**KHf2BiO6 (Amm2): biaxial strain in the (100) plane required for a given mean nearest-neighbour distance**

At which biaxial strain in the (100) plane does the mean nearest-neighbour distance of KHf2BiO6 (Amm2) come to 2.1294 Å, within 0.0004 Å? This is determined by calculations with PBEsol in VASP. Calculations are restricted to the settings -1.5, -0.75, 0, +0.75 and +1.5 %.

A first run at 0 % gives a value of 2.1283 Å. Status: the value is too low. It is known that stretching a crystal usually moves its atoms apart. Setting +1.5 % lies on the side this indicates, and its result is 2.1304 Å. The last two runs, joined by a straight line, point to roughly +0.79 %. Run at +0.75 %: 2.1303 Å. The target of 2.1294 Å lies between the results for 0 % and +0.75 %, which are neighbouring settings, but neither result falls within tolerance. The closest is +0.75 %, at 2.1303 Å. Linear interpolation between the two reaches the target at about +0.41 %. The search ends without a matching setting.